We want a crystal with an elastic constant C11 of 139.81 GPa, within 5.00 GPa, from a list of 9 crystals that contain gallium. Method: PBEsol, program: VASP 6.6.1, one candidate per run. Earlier calculations give the mean nearest-neighbour distance for all candidates, collected in this table.

```
candidate           mean nearest-neighbour distance (Å)
Al2GaAs2N (I-4m2)                                2.2083
AlGaAg2Se4 (I-4)                                 2.4583
Al2GaPN2 (P3m1)                                  1.9909
GaInAg2O4 (P-3m1)                                2.0673
Hf2GaC (P6_3/mmc)                                2.4158
AlGaIn3P5 (R3m)                                  2.4304
GaIn2Sb2As (I-4m2)                               2.6614
Ga2InSb3 (P6_3mc)                                2.6819
LuGa3 (Cu3Au type)                               2.9304
```

Earlier results for crystals that contain gallium show that those with a larger mean nearest-neighbour distance mostly have a lower elastic constant C11, which helps pick the next candidate.

Run 1 is Hf2GaC, and the elastic constant C11 comes out as 312.47 GPa.

Since the value exceeds the target, the next candidate is LuGa3, whose mean nearest-neighbour distance is larger at 2.9304 Å. Its result is 137.20 GPa.

That settles it: this is the crystal we were looking for.